# A target mean nearest-neighbour distance among crystals of the WC type

Which of 11 crystals of the WC type has a mean nearest-neighbour distance of 2.88 Å, within 0.03 Å? We calculate the mean nearest-neighbour distance for one candidate at a time with WC in SIESTA 5.4.2. The mean atomic mass needs no new calculation. The values for all candidates are these:

```json
[
  {"candidate": "YN", "mean atomic mass (u)": 51},
  {"candidate": "NbN", "mean atomic mass (u)": 53},
  {"candidate": "FeNi", "mean atomic mass (u)": 57},
  {"candidate": "LiPd", "mean atomic mass (u)": 57},
  {"candidate": "CoCu", "mean atomic mass (u)": 61},
  {"candidate": "CuPt", "mean atomic mass (u)": 129},
  {"candidate": "TaAl", "mean atomic mass (u)": 104},
  {"candidate": "BP", "mean atomic mass (u)": 21},
  {"candidate": "AlN", "mean atomic mass (u)": 20},
  {"candidate": "NiCu", "mean atomic mass (u)": 61},
  {"candidate": "AgAu", "mean atomic mass (u)": 152}
]
```

For crystals of the WC type, earlier results suggest that the mean nearest-neighbour distance is mostly larger where the mean atomic mass is higher. We let this guide the search. The first candidate is CuPt, and its mean nearest-neighbour distance comes out as 2.66 Å. To bring the result up, we choose AgAu, whose mean atomic mass is higher at 152 u. The calculation gives 2.89 Å. This is the crystal we were looking for, and the search ends here.